This section searches 12 crystals of space group I4_1/amd for one whose basal-plane phonon-limited resistivity at 300 K equals 11.1 μΩ cm, allowing a deviation of 2.0 μΩ cm. Each candidate is calculated separately in the unnamed code with PBEsol.

The Drude plasma energy of each candidate is known from earlier calculations and is listed in the following table.

```
candidate,Drude plasma energy (eV)
NbAl,4.2
TaB2,8.8
NbB2,8.2
LaGa2,3.8
Ti2N,3.0
Sn,9.1
MoB2,7.2
CuPt,4.4
LiAg,6.8
AgPt,4.3
TiAl,2.8
LaGe2,4.4
```

Earlier results for crystals of space group I4_1/amd show that those with a higher Drude plasma energy mostly have a lower basal-plane phonon-limited resistivity at 300 K. This tendency guides the choice of candidates here.

For LiAg, the first crystal considered, the basal-plane phonon-limited resistivity at 300 K comes out as 7.4 μΩ cm.

To raise the result, a candidate with a lower Drude plasma energy is selected, namely CuPt (4.4 eV). It yields 12.5 μΩ cm.

As this value is within the tolerance of the target, the search is concluded, and this crystal is the one sought.